For WMoSe4 (P-6m2), the biaxial strain in the (0001) plane is sought at which the minimum direct gap amounts to 2.00 eV, with a tolerance of 0.02 eV. Calculations with HSE06@PBE in GPAW 26.7.0 serve to find it. Relaxation of the crystal structures had been carried out with rev-vdW-DF2 before the present calculations were made. The settings open to calculation are restricted to -2, -1, 0 and +1 %.

A value of 1.93 eV results from the first run, at 0 %. The result lies below the target, and one run does not indicate the direction of change. A second run is therefore made at −2 %, giving 2.17 eV. A straight line through the last two runs reaches the target at about −0.6 %. The nearest available setting is −1 %, which gives 2.05 eV. Neither −1 % nor 0 % gives a result within the tolerance, even though these two neighbouring settings bracket the target of 2.00 eV. The closer of the two is −1 %, with 2.05 eV. By linear interpolation, the target would be met at about −0.6 %.

The complete set of runs discussed above is given in the table that follows, arranged in the order of execution.

```
strain (%)  minimum direct gap (eV)
0                              1.93
−2                             2.17
−1                             2.05
```